Target: a lattice parameter c of 15.55 Å ± 0.01 Å for ScInN2 (R-3m). The setting varied is pressure, and each run is a PET-MAD-S 1.6+D3(BJ) calculation in UPET. The available settings are limited to 0, 2, 4 and 6 GPa.

Run 1 is at 0 GPa and gives 15.60 Å.

The current value is too high, and pressure usually shortens the lattice parameters. The search therefore continued with 2 GPa, which produced 15.55 Å. As this is close enough to the target of 15.55 Å, no further runs were needed.